Using PBE in the unnamed plane-wave code, we search for the thickness of a film with (10-10) faces that brings the mean nearest-neighbour distance of NbN (NiAs type) to 2.178 Å, accepting any result within 0.002 Å. The setup allows runs at 5.2, 7.8, 10.3 and 12.9 Å only, and nothing in between.

The search begins at 7.8 Å, with a result of 2.157 Å.
This is too low. A single run says nothing about which way the value moves, so we tried 10.3 Å as well and got 2.171 Å.
We are closer but not there yet, so we continued in the same direction to 12.9 Å. It gives 2.179 Å.
That meets the target of 2.178 Å within the tolerance, which ends the search after three runs.